Selecting from crystals that contain tin by their maximum zone-centre phonon frequency without LO shift

Among 11 crystals that contain tin, which one reaches a maximum zone-centre phonon frequency without LO shift of 725 cm⁻¹ within 20 cm⁻¹? The maximum zone-centre phonon frequency without LO shift is calculated for a single candidate at a time, using PBE in the unnamed plane-wave code. The mean atomic mass needs no new calculation. The values for all candidates are these:

| candidate | mean atomic mass (u) |
|---|---|
| GeSnO4 (P2_1/c) | 42.56 |
| Mg2HfSnO6 (R3) | 44.18 |
| Sn2Pb2N3F3 (Pmmm) | 75.08 |
| Rb2SnPbI6 (P4/mmm) | 125.82 |
| Si4SnC5 (I-4m2) | 29.11 |
| BaSnSeO2 (P4/mmm) | 73.40 |
| GeSn2Te2Se (P3m1) | 107.37 |
| Sn4SeS7 (R3m) | 64.85 |
| MgSn3 (P6_3/mmc) | 95.11 |
| Ge2Sn3C (P3m1) | 85.57 |
| MgSnN2 (P3m1) | 42.76 |

Previous results for crystals that contain tin point to a simple trend, in which those with a higher mean atomic mass mostly have a lower maximum zone-centre phonon frequency without LO shift. The choice of candidates follows this trend.

Our first choice is BaSnSeO2. Its maximum zone-centre phonon frequency without LO shift is 359 cm⁻¹. The result is below the target, so we pick a crystal with a lower mean atomic mass. Si4SnC5, at 29.11 u, gives 862 cm⁻¹. A linear estimate from the last two results places the target near a mean atomic mass of 41.17 u. The closest remaining candidate is GeSnO4, at 42.56 u, which gives 741 cm⁻¹. This crystal meets the target of 725 cm⁻¹ within the tolerance, which ends the search after three runs.